**Finding a crystal with a wanted elastic constant C33 among crystals that contain phosphorus**

Among 9 crystals that contain phosphorus, which has an elastic constant C33 of 97.37 GPa? We accept a deviation of 10.00 GPa. The elastic constant C33 comes from SevenNet-0 calculations in SevenNet 0.13.0, one candidate at a time. Each candidate's mean nearest-neighbour distance, taken from earlier calculations:

```
candidate,mean nearest-neighbour distance (Å)
CaMnFeP2 (I-4m2),2.394
AlGa5As5P (P3m1),2.456
B2PN (P3m1),1.691
In4Sb2AsP (R3m),2.691
Zn6As3P (R-3m),2.505
TaWMoP3 (P3m1),2.474
Ga2In3P5 (R3m),2.464
AlGa2AsP2 (P3m1),2.388
Ga6BiPO14 (R3m),1.826
```

For crystals that contain phosphorus, earlier results show that a larger mean nearest-neighbour distance mostly goes with a lower elastic constant C33. This guides the choice. The first calculation, for AlGa5As5P, gives an elastic constant C33 of 117.42 GPa. The value is too high. Next comes Zn6As3P, whose mean nearest-neighbour distance is larger, at 2.505 Å. It gives 96.60 GPa. So this crystal is the one. The search took two runs.